## Choice of a crystal among crystals that contain platinum by c-axis thermal expansion coefficient at 300 K

The task is to find, among 12 crystals that contain platinum, one with a c-axis thermal expansion coefficient at 300 K of 70.3 ×10⁻⁶/K within 3.0 ×10⁻⁶/K. Candidates are calculated one by one with PBEsol in VASP. The following table lists the formation energy for every candidate, taken from earlier calculations.

```
candidate  structure  formation energy (eV/atom)
K2PtCl4       P4/mmm                      -1.375
PtPb       NiAs type                      -0.212
CuPt         WC type                      -0.132
CdPt          P4/mmm                      -0.310
K2PtBr4       P4/mmm                      -1.234
PtSn       NiAs type                      -0.599
PtBi       NiAs type                      -0.264
TaPt          P4/mmm                      -0.666
K2PtC2         P-3m1                      -0.039
CaPt5         P6/mmm                      -0.501
Hg2Pt         P4/mmm                      -0.090
VPt           P4/mmm                      -0.584
```

For crystals that contain platinum, earlier results link a higher formation energy to a smaller c-axis thermal expansion coefficient at 300 K in most cases. The choice of the next candidate follows this trend.

1. The calculation for PtSn comes first and yields 7.4 ×10⁻⁶/K.
2. Since the value lies below the target, K2PtCl4 is chosen next for its lower formation energy of -1.375 eV/atom. It yields 69.7 ×10⁻⁶/K.

Its result meets the target of 70.3 ×10⁻⁶/K within the tolerance, and the search among the crystals ends.